Among 12 crystals of space group P6/mmm, which one has a mean nearest-neighbour distance of 2.5935 Å to within 0.0300 Å? We calculate the mean nearest-neighbour distance with r2SCAN in the unnamed plane-wave code, taking one candidate at a time. As a guide, the following table lists the known mean atomic mass of each candidate.

| candidate | mean atomic mass (u) |
|---|---|
| GdCu5 | 79.2 |
| Cu3W4 | 132.3 |
| LaPd2Si3 | 72.7 |
| In2Bi | 146.2 |
| YCu5 | 67.8 |
| SrPd5 | 103.3 |
| ZrBe5 | 22.7 |
| TiP2 | 36.6 |
| LiC6 | 11.3 |
| LaRu2 | 113.7 |
| FePb | 131.5 |
| LaAg2 | 118.2 |

Earlier results for crystals of space group P6/mmm show that those with a higher mean atomic mass mostly have a larger mean nearest-neighbour distance. We use this to guide the choice among the candidates. The search opens with ZrBe5, which gives 2.2511 Å. Since the value is too low, we choose YCu5, which has a higher mean atomic mass of 67.8 u. The calculation yields 2.5471 Å. A straight line through the last two results puts the target at a mean atomic mass of about 74.9 u. Of the candidates left, LaPd2Si3 comes nearest, at 72.7 u, and it gives 2.6745 Å. At this point the search has come up empty. Read through the rule that steered the search, the results so far suggest that the crystal we want should have a mean atomic mass between 67.8 u and 72.7 u. None of the candidates we have not yet tried has a value in that window. Of all the crystals computed, YCu5 came closest, at 2.5471 Å.